Calculations with PET-OMAD-S in UPET 0.3.1 were run to find the biaxial strain in the (100) plane that brings the density of ZrTiPd2Si4 (Pm) to 6.37 g/cm³, within 0.01 g/cm³. Only the following settings are available for the runs: -2, -1, 0, +1 and +2 %.

With the first setting, -1 %, the value is 6.32 g/cm³. Because stretching a crystal usually lowers its density, a value that is too low calls for a move toward -2 %. The run there gives 6.37 g/cm³. The target of 6.37 g/cm³ is met within the tolerance, and no further runs are needed.